Target: minimum direct gap equal to 1.578 eV within 0.060 eV, among 12 crystals that contain selenium. Method r2SCAN, code VASP, one candidate per run. All calculations use structures relaxed previously with PBE.

The table lists the candidates and their mean atomic mass, which is known in advance.

```
candidate    structure  mean atomic mass (u)
AlGaIn2Se6          Cm                 80.02
K5NaSe3          P-62m                 50.60
Zn6SeS5           P3m1                 52.63
BiSbSe3           Pnma                113.53
Ge2SnSe3            Cm                 83.48
Zn3HgSe2S2        Pmm2                 77.35
Mg3ZnSe2S2      I4/mmm                 45.04
HfSe2         P4_2/nmc                112.14
SnPbTeSe           R3m                133.12
Mg2Cd3Te4Se         Cm                 97.52
Mg2Se3C2O3          C2                 35.75
Cd2SeS            P3m1                 83.96
```

In crystals that contain selenium, the mean atomic mass and minimum direct gap have mostly moved in opposite directions in earlier results: a higher mean atomic mass, a smaller minimum direct gap. That is used to pick the next candidate.

Starting with Mg3ZnSe2S2, the minimum direct gap comes out as 1.712 eV. Too high, so next a crystal with a higher mean atomic mass: K5NaSe3 (50.60 u), which gives 1.611 eV. That is close enough to 1.578 eV to be within the tolerance, so this crystal is the one sought.